# Matching a required transverse speed of sound within a set of crystals that contain indium

Using VASP at the LDA level, I search 9 crystals that contain indium for a transverse speed of sound of 3.47 km/s, with a tolerance of 0.10 km/s, calculating one candidate at a time. For guidance, the table below gives the known mean atomic mass of each candidate.

```
candidate   structure  mean atomic mass (u)
HfInCu2       Heusler                105.10
AlGaIn2N4          Pm                 47.80
YAlIn2N4         P2/m                 50.19
Sc2AlInN4        Pmmm                 35.97
ScGaIn2O6          R3                 44.03
Al2Ga2InP5       Imm2                 46.31
ScInN2           P3m1                 46.95
YSc2InN4       P4/mmm                 43.71
In2SbP          P-4m2                 95.59
```

In earlier results for crystals that contain indium, candidates with a higher mean atomic mass mostly showed a lower transverse speed of sound. I choose the next candidate accordingly.

1. For the first candidate, ScInN2, the calculation gives 2.96 km/s.
2. Since the value is too low, the next candidate should have a lower mean atomic mass. I take YSc2InN4 (43.71 u), which yields 4.67 km/s.
3. Too high. A crystal with a higher mean atomic mass comes next, namely Al2Ga2InP5 at 46.31 u, which gives 3.54 km/s.

This crystal matches the target of 3.47 km/s within the tolerance, so it is the one I was looking for. The search took three runs.